This section finds the strain along [0001] under uniaxial stress at which AlGa4InAs6 (P3m1) has a mean nearest-neighbour distance of 2.4983 Å, within 0.0010 Å. The runs use PET-OMat-S in UPET 0.3.1. The available runs are limited to -1.5, -1, -0.5 and 0 %.

The first setting is 0 %. It gives 2.5070 Å. The result so far is too high. Since stretching a crystal usually moves its atoms apart, the next setting is -1 %. It gives 2.4954 Å. The target lies between the results at -1 % and 0 %. So the next run is at -0.5 %, between the two. It gives 2.5015 Å. Neither -1 % nor -0.5 % reaches 2.4983 Å within the tolerance, though the target lies between their results. These two settings are neighbours, so no setting fits. Of the two, -1 % is closer, with 2.4954 Å. A straight line through both results meets the target near -0.76 %.